Calculations with PET-OMAD-S in UPET were used to find the share of Ti replaced by Zr at which HfTi3Si3Ge (Pm) has a mean nearest-neighbour distance of 2.6042 Å, within 0.0050 Å. No runs can be made at settings other than 0, 33.3, 66.7 and 100 %.

A value of 2.5470 Å was obtained from the first run, at 33.3 %.
Too low a value was obtained, and one run does not show which way to go. A second run at 0 % gave 2.5119 Å.
A linear estimate from the last two runs puts the target at about 88 %, so the nearest setting available, 100 %, was used next. It gave 2.6033 Å.
This lies within the tolerance, and the search was stopped after three runs.